GaCuO2 (Cmc2_1): change in volume per atom against pressure

Aim: find the pressure at which GaCuO2 (Cmc2_1) has a change in volume per atom of -4.532 % (tolerance 0.300 %). Method: PET-OMat-S, run in UPET 0.3.1. Possible settings for the runs: 2.5, 5, 7.5 and 10 GPa only.

Run 1, at 10 GPa, gives -7.808 %. A value below the target at the end of the range leaves only one direction open. The run with 7.5 GPa comes next and gives -6.178 %. The last two runs, joined by a straight line, meet the target at roughly 5.0 GPa. Using 5 GPa, the nearest available, gives -4.432 %. This is close enough to -4.532 %, so the search ends here, after three runs.